### Searching among chlorine-doped crystals for a given substitution energy

We are given 12 chlorine-doped crystals and wish to find one whose substitution energy lies within 0.10 eV of 2.32 eV. The substitution energy is computed for a single candidate at a time, with PBEsol in the unnamed plane-wave code. The table below gives the distance to the site's neighbours of each candidate, taken from earlier calculations.

```
candidate	crystal structure	defect	mean distance to neighbours (Å)
Ag2HgSnSe2S2	C2	Cl-doped, cell of 32 atoms	2.99
Mg2Zn2BeS5	R3m	Cl-doped, cell of 40 atoms	2.45
Mg2VO4	spinel	Cl-doped, cell of 28 atoms	2.27
In2Ag2Se3S	C2	Cl-doped, cell of 32 atoms	2.84
Ni3TeO6	R3	Cl-doped, cell of 40 atoms	2.28
GeTe2O6	P2_1/c	Cl-doped, cell of 36 atoms	2.61
K6Si2O7	P2_1/c	Cl-doped, cell of 30 atoms	2.35
Ti5Se4	I4/m	Cl-doped, cell of 27 atoms	2.55
CuAsS	Pnma	Cl-doped, cell of 24 atoms	2.51
MgCu2SiSe4	Pmn2_1	Cl-doped, cell of 32 atoms	2.54
Cd8Se3S5	P3m1	Cl-doped, cell of 48 atoms	2.77
TlAg2I3	Cmcm	Cl-doped, cell of 24 atoms	2.53
```

Among chlorine-doped crystals, a larger distance to the site's neighbours has mostly gone with a lower substitution energy in earlier results, and this guides which candidate to try. The search opens with Cl-doped Ag2HgSnSe2S2, which gives -0.12 eV. The result is below the target. The next candidate should have a smaller distance to the site's neighbours, and Cl-doped GeTe2O6, at 2.61 Å, gives 2.36 eV. This is the crystal we were looking for, so the search ends here.